Calculations with PBEsol, performed in the unnamed code, were used to establish at which pressure the lattice parameter c of Te3SeO12 (P4/m) came to 7.43 Å within a tolerance of 0.01 Å. Runs were possible only at the following settings: 0, 2.5, 5 and 10 GPa.

The first run, at 0 GPa, gave 7.50 Å. The current value was too high, and because pressure usually shortens the lattice parameters, the search turned to the side this implied. At 2.5 GPa the result was 7.46 Å. A linear estimate put the target at approximately 4.4 GPa. The closest setting that could be used was 5 GPa, where the result was 7.43 Å. This met the target of 7.43 Å within the tolerance, and no further runs were made.